The question is which biaxial strain in the (0001) plane brings the volume per atom of Sb (R-3m) to 29.274 Å³, within 0.030 Å³. It is answered with LDA in GPAW 26.7.0. Values are available at 0, +0.75, +1.5 and +2.25 %. Other settings have no entries.

We start at 0 %. This gives 28.887 Å³. So far the result is too low. We know that stretching a crystal usually gives it more volume. This points to +1.5 %, which gives 29.288 Å³. The result is within the tolerance, so no further run is needed.